Among 9 crystals with the fluorite structure, the aim was a density of 9.9 g/cm³ to within 0.2 g/cm³. Each candidate was calculated in turn with LDA in VASP. Below is the mean atomic mass of each candidate, which was known before the search.

```
candidate  mean atomic mass (u)
ZnRe2                    145.93
NbH2                      31.64
ZrO2                      41.07
SnO2                      50.24
GeSn2                    103.35
LuH2                      59.00
CoSi2                     38.37
NiSi2                     38.29
PtSe2                    117.67
```

We relied on a trend seen earlier for crystals with the fluorite structure, where those with a higher mean atomic mass mostly also had a higher density.

The first candidate was SnO2, with a density of 7.8 g/cm³.

The value fell short of the target, so we moved to a higher mean atomic mass and took LuH2 (59.00 u), which gave 9.9 g/cm³.

It met the target of 9.9 g/cm³, so no further crystals were examined.